For Cr3Si (Pm-3n), we seek the biaxial strain in the (001) plane giving a mean nearest-neighbour distance of 2.3003 Å, with a tolerance of 0.0009 Å, from SCAN calculations carried out in VASP 6.6.1. Calculations are available only at 0, +1, +2 and +3 %.

Starting at 0 %, we obtain 2.2944 Å. It is known that stretching a crystal usually moves its atoms apart. As the result was too low, the search moved to +2 % and obtained 2.3066 Å. A straight line through the two most recent points meets the target near +1.0 %. The run at +1 %, the nearest possible setting, yields 2.3003 Å. The result meets the target of 2.3003 Å within the tolerance, ending the search after three runs.

For reference, the table gives all runs in the sequence in which they were performed.

| strain (%) | mean nearest-neighbour distance (Å) |
|---|---|
| 0 | 2.2944 |
| 2 | 2.3066 |
| 1 | 2.3003 |